**Minimum direct gap across crystals that contain magnesium: finding a crystal with a set value**

We are given 13 crystals that contain magnesium and need one with a minimum direct gap of 2.45 eV, to within 0.10 eV. Candidates are calculated one by one using HSE06@PBE in GPAW. All geometries come from an earlier relaxation with PBE.

The mean atomic mass of each candidate is already known and listed below.

| candidate | mean atomic mass (u) |
|---|---|
| Mg3B2O6 (Pnnm) | 17.3 |
| Mg2ZnGeO4 (P4mm) | 31.3 |
| Mg2Hg2TeSe3 (Cm) | 101.8 |
| MgPbSeS (P3m1) | 85.6 |
| MgPb2Br6 (P-3m1) | 102.0 |
| Mg5ZnSe6 (Cmmm) | 55.1 |
| La2MgP2Te (P-6m2) | 81.9 |
| BaSrCaMgSn2O8 (P3m1) | 46.8 |
| MgZnCl4 (Cmmm) | 38.6 |
| MgTa2O6 (P4_2/mnm) | 53.6 |
| MgZn2S3 (P3m1) | 41.9 |
| MgHgSe2 (P3m1) | 95.7 |
| MgCdTe2 (P3m1) | 98.0 |

Earlier results for crystals that contain magnesium show that those with a higher mean atomic mass mostly have a smaller minimum direct gap. This guides the choice of the next candidate.

A first calculation on Mg5ZnSe6 returns 1.50 eV.

To bring the value up, the next candidate has a lower mean atomic mass: MgZnCl4 (38.6 u). It returns 4.71 eV.

A straight line through the last two results puts the target at a mean atomic mass of about 50.2 u. Of the remaining candidates, MgTa2O6 (53.6 u) comes nearest and gives 4.71 eV.

In this exercise the search finds no crystal. The results so far, read with the guiding rule, narrow the mean atomic mass of the wanted crystal to the range from 53.6 u to 55.1 u. No untried candidate has a value in that range. The best result, 1.50 eV, belongs to Mg5ZnSe6.